Here we search for the biaxial strain in the (0001) plane that gives MgSc2C2 (P-6m2) an in-plane stress of -1.3 GPa, with a tolerance of 0.2 GPa, by running AM05 calculations in VASP 6.6.1. Runs are available at -1, -0.5, +0.5 and +1 % and at no other settings.

Starting at -1 %, the calculation returns -2.6 GPa. Our current value is too low. Because more stretching needs more tensile stress, the next run uses +0.5 %, and the result is 1.2 GPa. The straight line through our last two points crosses the target near -0.49 %. Running at -0.5 %, the closest setting, gives -1.3 GPa. This result is close enough to the target, so the search stops after three runs.